Sought is the strain along [1-100] under uniaxial stress at which Co4Si3Ge (R3) has a density of 7.13 g/cm³ (within 0.01 g/cm³). Calculations with PBE in GPAW are used for this. Runs can be performed at the following settings only: -2, -1, 0, +1 and +2 %.

A first run at -2 % gives 7.26 g/cm³. It is known that stretching a crystal usually lowers its density. With the current value too high, the search was therefore moved to 0 %, which gave 7.20 g/cm³.

Linear estimation from the last two runs points to about +2.3 %, so +2 % is used as the nearest setting. This yields 7.13 g/cm³. With this, the target of 7.13 g/cm³ is met within the tolerance, and the search is ended.